### Search among crystals that contain nickel for a target formation energy

The formation energy of 12 crystals that contain nickel is calculated one candidate at a time, with PBEsol in Quantum ESPRESSO 7.5, until one reaches -0.35 eV/atom within 0.02 eV/atom.

The mean nearest-neighbour distance of each candidate, known from earlier calculations, is listed below.

```
candidate	structure	mean nearest-neighbour distance (Å)
FeNi2Au	R-3m	2.49
Ni3Au	Pmmm	2.46
Al4NiRu	R-3m	2.46
NiPtRhRu	Pmmm	2.64
TiNi2RuSi8	P2/m	2.34
AlNi	WC type	2.46
NiCu2Ag	R-3m	2.50
Ni2PI	P3m1	2.23
InNi3AuBi	P3m1	2.63
Ca2NiWO6	Fm-3m	2.08
MnCoNi6	R-3m	2.39
NiSiGe	half-Heusler	2.40
```

For crystals that contain nickel, earlier results link a larger mean nearest-neighbour distance to a higher formation energy in most cases. The choice follows this rule.

MnCoNi6 is calculated first and gives 0.08 eV/atom. Too high. Next is a crystal with a smaller mean nearest-neighbour distance: TiNi2RuSi8, at 2.34 Å. It gives -0.35 eV/atom. The result is within the tolerance. This crystal is the one sought, found after two runs.